We ask at which strain along [001] under uniaxial stress the band gap of Ba2TiSnO6 (P4/mmm) reaches 2.02 eV, within 0.01 eV, and answer with rev-vdW-DF2 calculations in VASP 6.6.1. A relaxation with PBE precedes these calculations and fixes the structures. Runs are available at 0, +1, +2 and +3 % and at no other setting.

A first calculation at 0 % gives 2.10 eV.

The opening run at the edge of the range returns a value above the target. That leaves settings on one side only, and +2 % comes next, with a result of 2.03 eV.

The result lies within the tolerance, which ends the search after two runs.